**The band gap of crystals of space group Pmm2: a screening for a specified value**

Among 9 crystals of space group Pmm2, a crystal with a band gap of 1.499 eV, within 0.070 eV, is sought. Candidates are calculated one after another with vdW-DF-C09, using SIESTA 5.4.2. All calculations used structures that had previously been relaxed with rev-vdW-DF2. The candidates are listed below together with their mean atomic mass, which is known in advance.

| candidate | mean atomic mass (u) |
|---|---|
| HfMnBr2O2 | 70.9 |
| AlFeBi2O6 | 59.7 |
| Ca2TaBiO6 | 56.6 |
| Sr2TaBiO6 | 66.1 |
| Ba2TaBiO6 | 76.1 |
| AlFeAs2O6 | 32.9 |
| NbWMo2S8 | 60.4 |
| TaSn2BiO6 | 72.3 |
| Ti2AlFeO6 | 27.5 |

For crystals of space group Pmm2, the band gap is mostly larger where the mean atomic mass is higher, according to earlier results. This relation informs the selection. Beginning with Ti2AlFeO6, the calculation yields a band gap of 0.000 eV. As the value is too low, a candidate with a higher mean atomic mass is selected, namely AlFeBi2O6, with 59.7 u. Its result is 0.581 eV. The result lies below the target. Moving to a higher mean atomic mass, the next candidate is Ba2TaBiO6 (76.1 u), which gives 1.838 eV. On a linear estimate from the last two results, the target corresponds to a mean atomic mass of about 71.7 u. The nearest remaining candidate is TaSn2BiO6, with 72.3 u. It gives 1.520 eV. This crystal is therefore the one sought, and the search ends here.